**SiGe2Sn (Pm): in-plane stress against biaxial strain in the (100) plane**

We look for the biaxial strain in the (100) plane at which SiGe2Sn (Pm) has an in-plane stress of 0.9 GPa. A deviation of up to 0.2 GPa is accepted. Each run is a GFN1-xTB calculation with tblite. Runs can be done at -1.5, -0.75, +0.75 and +1.5 % and nowhere else. Any answer has to come from one of these settings.

At +1.5 %, the first calculation gives 1.6 GPa.

The search stands at a value that is too high. It is known that more stretching needs more tensile stress. Following that, the next setting is −0.75 %. It gives −0.8 GPa.

From a linear estimate, the target lies at about +0.84 %. We pick +0.75 %, the nearest available setting, and get 0.8 GPa.

That is close enough to 0.9 GPa. We stop after three runs.